## Dependence of the bulk modulus of Pt4Si3Ge (Pm) on share of Pt replaced by Pd

A series of PET-MAD-S 1.6 calculations with UPET was used to identify the share of Pt replaced by Pd at which the bulk modulus of Pt4Si3Ge (Pm) comes to 155.81 GPa, within 0.50 GPa. Calculations are available only at the following settings: 25, 50, 75 and 100 %.

The search started at 100 % with a result of 139.78 GPa.

The first run used the extreme setting and returned a value that was too low. This left settings on a single side of it, of which 50 % was tried next. The result was 155.79 GPa.

With the target of 155.81 GPa reproduced within the tolerance, the search is complete.